The search looks among 10 crystals that contain ruthenium for one with a formation energy of −0.651 eV/atom, within 0.080 eV/atom. Each candidate is calculated in turn with LDA in the unnamed plane-wave code. The volume per atom of every candidate is known from earlier calculations. It is listed in the following table.

| candidate | volume per atom (Å³) |
|---|---|
| Al2CuRu (Cmmm) | 15.32 |
| NiPt2RuSi2 (R-3m) | 14.29 |
| BaSrRu2O6 (Imm2) | 11.89 |
| BaCaRu2O6 (Imm2) | 11.59 |
| Pd4PtRuSi6 (I-42m) | 15.29 |
| Co3RuSi8 (Pm-3m) | 12.81 |
| Ru3Mo (P6_3/mmc) | 13.54 |
| RuSi (CsCl type) | 12.11 |
| FeRuS4 (P2/m) | 13.77 |
| FeRuSe4 (P2/m) | 16.60 |

Among crystals that contain ruthenium, a larger volume per atom mostly goes with a higher formation energy, according to earlier results. The search made use of this.

The first candidate is Co3RuSi8. Its formation energy is −0.529 eV/atom. This is too high. A crystal with a smaller volume per atom is next. This is BaSrRu2O6, with a volume per atom of 11.89 Å³. It gives −2.131 eV/atom. The result is below the target. So the next candidate has a larger volume per atom: RuSi, at 12.11 Å³. It gives −0.703 eV/atom. The crystal meets the condition. The search took three runs.